**What pressure brings the volume per atom of CsKGe2Cl6 (P4/mmm) to a target value**

To find the pressure at which the volume per atom of CsKGe2Cl6 (P4/mmm) comes to 24.21 Å³ (within 0.20 Å³), I ran PBEsol calculations in VASP 6.6.1. Keep in mind that calculations could only be done for 0, 1.5, 3 and 6 GPa.

At 0 GPa, the first calculation comes out at 27.84 Å³. The value so far is too high. Since pressure lowers the volume per atom, the next setting to try is 3 GPa, which gave 25.63 Å³. Drawing a straight line through the last two points puts the target near 4.9 GPa. At 6 GPa, the closest setting available, the result is 24.09 Å³. That is within tolerance of the target, so the search stops here.